For SnO (P4/nmm), the uniaxial strain along x is sought that gives a volume per atom of 17.84 Å³, with a tolerance of 0.03 Å³. All runs use PBE+D3(BJ) in the unnamed plane-wave code. The protocol allows calculations at 0, +0.6, +1.2, +1.8, +2.4 and +3 % and at no intermediate or further settings.

The first run is made at 0 % and gives 17.52 Å³. The current result is too low. It is known that stretching a crystal usually gives it more volume, so the search moves to +1.2 %, where the value is 17.73 Å³. Drawing a straight line through the two latest results puts the target near +1.83 %, so the next run is at +1.8 %. It gives 17.83 Å³. The result agrees with the target of 17.84 Å³ to within the tolerance, so the search is complete after three runs.

All calculations performed are summarised in the following table, in chronological order.

```
strain (%)	volume per atom (Å³)
0	17.52
1.2	17.73
1.8	17.83
```